An ionisation energy of 5.229 eV, within 0.060 eV, is the target for a search among 11 films with (110) faces that contain phosphorus. Each candidate is calculated in turn with HSE06 in VASP. The calculations were performed on structures relaxed in advance with PBE.

For each candidate, the band gap has been obtained in earlier calculations. The values are as follows.

| candidate | crystal structure | film | band gap (eV) |
|---|---|---|---|
| Al3PN2(110) | Cmc2_1 | 10.1 Å | 3.15 |
| AlP(110) | zinc blende | 9.7 Å | 1.72 |
| BP(110) | zinc blende | 6.4 Å | 1.45 |
| Al2SbP(110) | – | 8 Å, Sb at the surface | 0.76 |
| In2SbP(110) | – | 9 Å, P at the surface | 0.97 |
| Sr3Ca6BiSb2P3(110) | – | 9 Å, Sb at the surface | 0.82 |
| In2BiP(110) | – | 10 Å, P at the surface | 0.29 |
| GaP(110) | zinc blende | 11.7 Å | 1.88 |
| B2SbP(110) | – | 8 Å, P at the surface | 0.76 |
| In2AsP(110) | – | 8 Å, As at the surface | 1.74 |
| Al2AsP(110) | – | 8 Å, As at the surface | 1.89 |

Among films with (110) faces that contain phosphorus, a larger band gap has mostly gone with a higher ionisation energy in earlier results. The choice of candidate is guided by this.

The ionisation energy of BP(110), taken first, comes out as 6.264 eV. A smaller band gap is sought because the last value is too high. The candidate Al2SbP(110) (0.76 eV) is taken and gives 4.800 eV. The last two results, joined by a straight line, point to a band gap of about 0.96 eV. The candidate In2SbP(110), with 0.97 eV, lies closest and gives 5.229 eV. This is the crystal that was looked for. The search is concluded after three runs.